Here, PBEsol calculations in CP2K locate the biaxial strain in the (001) plane that gives SnSiO4 (Cmmm) a mean nearest-neighbour distance of 1.859 Å to within 0.002 Å. Only the settings -2, -1, 0, +1 and +2 % are available for this search.

A first run at +2 % returns 1.868 Å. The value so far is too high. Since stretching a crystal usually moves its atoms apart, the search moves to 0 %, which gives 1.850 Å.

A straight line through the two latest results meets the target near +1.0 %. The closest available setting is +1 %, which gives 1.859 Å. This lies within the tolerance, so the search stops here.